The search covers 12 crystals that contain gallium, looking for a heat capacity at 300 K of 20.60 J/(K·mol of atoms) give or take 0.10 J/(K·mol of atoms). Each candidate is calculated in turn, with PBEsol in VASP 6.6.1.

The mean nearest-neighbour distance of every candidate is already known from earlier calculations. The values are these.

```
candidate           mean nearest-neighbour distance (Å)
GaSb (zinc blende)                                2.647
AlGa3Sb4 (R3m)                                    2.650
AlGa2SbP2 (I-4m2)                                 2.427
ScAlGaN3 (P3m1)                                   2.106
GaInCu2Te4 (I-4)                                  2.592
ScGaInN3 (P3m1)                                   2.206
TiGa (P4/mmm)                                     2.772
AlGa3P4 (R3m)                                     2.356
SrGa4 (Fmmm)                                      2.711
Ga3AsP2 (I-4m2)                                   2.376
Ga3AsN2 (I-4m2)                                   2.067
Al2GaAs3 (P3m1)                                   2.456
```

For crystals that contain gallium, earlier results link a larger mean nearest-neighbour distance with a higher heat capacity at 300 K in most cases. That trend steers the choice of candidate. The search starts with GaInCu2Te4, whose heat capacity at 300 K comes out at 24.21 J/(K·mol of atoms). Above the target, so the search moves to a smaller mean nearest-neighbour distance. Ga3AsN2, with 2.067 Å, gives 20.66 J/(K·mol of atoms). Having found the crystal that meets the target, the search stops after two runs.